At which biaxial strain in the (111) plane does the mean nearest-neighbour distance of MgO (rock salt) come to 2.132 Å, within 0.002 Å? This is answered with calculations in VASP 6.6.1, using PBE. We can run calculations at the following settings only: -1.6, -0.8, 0, +0.8 and +1.6 %.

The search starts at 0 %. The result is 2.123 Å. The current value is too low. From physics, stretching a crystal usually moves its atoms apart. The search therefore moves to +0.8 %. This run gives 2.133 Å. This is within the tolerance of the target. The search stops here. Between the runs, the value would be exactly 2.132 Å at about +0.720 %, by interpolation.